Screening of point defects in crystals that contain zirconium for a chosen value of the defect formation energy

The aim is to find, among 8 point defects in crystals that contain zirconium, one with a defect formation energy of 2.814 eV to within 0.300 eV. I compute the defect formation energy for one candidate at a time using LDA in VASP.

The maximum shift of a host atom of each candidate is known from earlier calculations and is listed in the table below.

```json
[
  {"candidate": "ScZr2C3", "crystal structure": "I4/mmm", "defect": "Sc vacancy, cell of 29 atoms", "max. shift of a host atom (Å)": 0.14},
  {"candidate": "ZrSnS4", "crystal structure": "Imma", "defect": "Zr vacancy, cell of 23 atoms", "max. shift of a host atom (Å)": 0.99},
  {"candidate": "ZrHfN2", "crystal structure": "P-3m1", "defect": "N vacancy (next to 3 Hf and 3 Zr), cell of 31 atoms", "max. shift of a host atom (Å)": 0.06},
  {"candidate": "Sc2ZrAs2Se2", "crystal structure": "Pmmm", "defect": "Se-on-As antisite (4-fold site), cell of 28 atoms", "max. shift of a host atom (Å)": 0.03},
  {"candidate": "ZrNbCN", "crystal structure": "R3m", "defect": "Zr-on-Nb antisite, cell of 28 atoms", "max. shift of a host atom (Å)": 0.03},
  {"candidate": "Zr2Zn", "crystal structure": "I4/mmm", "defect": "Zn vacancy, cell of 26 atoms", "max. shift of a host atom (Å)": 0.19},
  {"candidate": "ZrHfTa2Si4", "crystal structure": "Pmm2", "defect": "Hf-on-Ta antisite (site 1 of 2), cell of 32 atoms", "max. shift of a host atom (Å)": 0.07},
  {"candidate": "ZrHfCN", "crystal structure": "R3m", "defect": "H interstitial, cell of 29 atoms", "max. shift of a host atom (Å)": 0.09}
]
```

Since earlier results for point defects in crystals that contain zirconium mostly pair a larger maximum shift of a host atom with a higher defect formation energy, I use the maximum shift of a host atom to pick which candidate to try. The Hf-on-Ta antisite in ZrHfTa2Si4 is calculated first and gives −0.274 eV. The result falls short of the target. I therefore choose the Zn vacancy in Zr2Zn, whose maximum shift of a host atom is larger at 0.19 Å, and obtain 1.493 eV. The value lies below the target, so I select the Zr vacancy in ZrSnS4, with a larger maximum shift of a host atom of 0.99 Å. I find 6.182 eV. For a target of 2.814 eV, the results so far narrow the expected maximum shift of a host atom to the interval from 0.19 Å to 0.99 Å. None of the untried candidates lies within this interval, and the search therefore ends without a hit. The best result, obtained for the Zn vacancy in Zr2Zn, was 1.493 eV.